# Biaxial strain in the (001) plane required for a target volume per atom in HfN (rock salt)

To find the biaxial strain in the (001) plane giving HfN (rock salt) a volume per atom of 11.12 Å³ (tolerance 0.01 Å³), a series of LDA calculations was run in VASP 6.6.1. Settings other than 0, +0.5, +1 and +1.5 % cannot be run.

At +1 %, the calculated value is 11.31 Å³. The last value is too high. Because stretching a crystal usually gives it more volume, the search moves to 0 %. The result there is 11.12 Å³. This meets the target of 11.12 Å³ within the tolerance, and the search stops here.